This example searches 10 films that contain phosphorus for an electron affinity of 3.73 eV, within 0.02 eV. Using Quantum ESPRESSO with PBEsol, we calculate the candidates one by one. The following table shows the band gap of the candidates, as found in earlier calculations.

```
candidate	crystal structure	film	band gap (eV)
Ga3AsP2(010)	Imm2	17.5 Å	0.795
AlGa3As2P2(11-20)	R3m	3.9 Å	1.714
AlBPN(11-20)	R3m	9.5 Å	0.940
GaIn2AsP2(11-20)	P3m1	8.2 Å	1.156
AlIn3P4(11-20)	P3m1	10.2 Å	1.465
Al2Ga2In2As3P3(100)	–	8 Å, P at the surface	1.013
MgZn2P2(11-20)	P-3m1	7.8 Å	0.902
AlGa2In2P5(11-20)	R3m	7.9 Å	1.243
Al2In3As2P3(010)	Cm	4.1 Å	1.778
Al3In2As3P2(11-20)	R3m	8.1 Å	1.172
```

Since earlier results for films that contain phosphorus show that a larger band gap mostly goes with a smaller electron affinity, we can use the band gap to guide the choice.

For the first candidate, AlBPN(11-20), the electron affinity is 4.12 eV. This is above the target. A larger band gap should help. AlGa3As2P2(11-20) has a band gap of 1.714 eV, and its result is 3.80 eV. Too high. Al2In3As2P3(010), with a larger band gap of 1.778 eV, comes next. It yields 3.72 eV. With this result the search ends: this crystal is the one that was looked for.